Among 10 films with (100) faces that contain tin, we look for one whose ionisation energy is 4.7 eV, allowing 0.1 eV. Each candidate's ionisation energy is calculated in turn using PBE in GPAW. The crystal structures had been relaxed beforehand with a different method, PBEsol.

The following table gives the band gap of every candidate, as found in earlier calculations.

```
candidate         crystal structure                    film  band gap (eV)
Mg2SnO4(100)                   Pbam                   7.8 Å          1.796
GeSnO4(100)                 P-42_1m                   4.6 Å          2.524
LiSnSb(100)                  Cmc2_1                   6.4 Å          0.309
HfSnS4(100)                    P2_1                  18.6 Å          0.643
SnPb3Te2Se2(100)               C2/m                  21.6 Å          0.218
SnO2(100)                         –  11 Å, O at the surface          0.841
Si3Ge2Sn(100)                  Imm2         8.0 Å, H-capped          0.881
Si3GeSn2(100)                  Imm2         6.2 Å, H-capped          1.124
Hf3Sn2O10(100)                    –  9 Å, Sn at the surface          0.559
SiGeSn(100)                    Imm2         6.2 Å, H-capped          1.249
```

Among films with (100) faces that contain tin, a larger band gap has mostly gone together with a higher ionisation energy in earlier results. This trend, which we apply only within films with (100) faces that contain tin, guides our choice. The search starts with Si3Ge2Sn(100), for which the result is 4.4 eV. The value is too low. A larger band gap should help, so we take Si3GeSn2(100), whose band gap is 1.124 eV, and obtain 4.5 eV. A straight line through the last two results puts the target at a band gap of about 1.610 eV. Of the candidates left, Mg2SnO4(100) comes nearest with 1.796 eV, and it gives 6.5 eV. On a straight line through the last two points, the target corresponds to a band gap of about 1.191 eV. We therefore take SiGeSn(100), whose band gap of 1.249 eV is the closest left, and obtain 4.6 eV. We have therefore found the crystal in question and can stop here.